# Search among crystals that contain lanthanum for a given bulk modulus

Aim: to find which of 14 crystals that contain lanthanum has a bulk modulus of 19.6 GPa, within 4.0 GPa. The bulk modulus is calculated with PBEsol in VASP, one candidate at a time.

Earlier calculations give the following values of formation energy for the candidates.

```
candidate,structure,formation energy (eV/atom)
LaYP2O8,I-4m2,-3.12
LaYAl2O6,Fm-3m,-3.39
La4Sb3As,Pm-3m,-1.29
LaPd3,Cu3Au type,-0.79
LaPd2Ge2,I4/mmm,-0.89
LaPdPb2,P4/mmm,-0.44
LaYSn6,Fm-3m,-0.58
LaYTe3,P3m1,-1.34
La4AsP3,Pm-3m,-1.55
SrLa,WC type,0.17
LaSnPb2,P4/mmm,-0.54
La2O3,R-3,-3.42
LaScIn2O6,P-6m2,-2.34
LaTlS2,R-3m,-1.50
```

Earlier work on crystals that contain lanthanum shows that a higher formation energy is mostly found together with a lower bulk modulus, and this is used to direct the search.

The calculation of LaScIn2O6, as first candidate, yields 132.3 GPa. Above target. Next: SrLa, higher formation energy (0.17 eV/atom). Result: 20.9 GPa. This crystal meets the target of 19.6 GPa, which concludes the search after two runs.